**Screening crystals that contain sulfur for Young's modulus**

Which of 12 crystals that contain sulfur has a Young's modulus of 42.4 GPa, within 2.0 GPa? The Young's modulus is calculated with PET-OMat-S in UPET, one candidate at a time. Earlier calculations give the mean nearest-neighbour distance for every candidate, as listed below.

\begin{tabular}{lrr}
\hline
candidate & structure & mean nearest-neighbour distance (Å) \\
\hline
GaAgHg2SeS3 & Cm & 2.4346 \\
AlInS3 & P6\_3/mmc & 2.4425 \\
InTlCu2Se2S2 & P-4 & 2.4184 \\
Zn2Hg2TeS3 & P3m1 & 2.4941 \\
Cs2BaZrS4 & P-3m1 & 3.0037 \\
Cd4SnSe3S2 & R-3m & 2.8315 \\
SeS3 & Im-3m & 2.6533 \\
Zn4HgS5 & R3m & 2.3737 \\
Mg4Hg4Se3S5 & R3m & 2.5441 \\
CdHg5Te2Se2S2 & C2 & 2.6905 \\
Co3Si2SeS & R3m & 2.2343 \\
Ca2NbAlS6 & R3 & 2.4608 \\
\hline
\end{tabular}

Among crystals that contain sulfur, a larger mean nearest-neighbour distance has mostly gone with a lower Young's modulus in earlier results. The search uses this to pick the next candidate. GaAgHg2SeS3 comes first and gives a Young's modulus of 46.6 GPa. Too high, so the search moves to a larger mean nearest-neighbour distance. Ca2NbAlS6, with 2.4608 Å, gives 56.6 GPa. With Ca2NbAlS6, the result moves the wrong way despite the rule of thumb, so the mean nearest-neighbour distance does not explain everything. The search proceeds. With the value too high, the next candidate is Mg4Hg4Se3S5, with a larger mean nearest-neighbour distance (2.5441 Å). It yields 43.6 GPa. The search ends with this crystal, which meets the target of 42.4 GPa after three runs.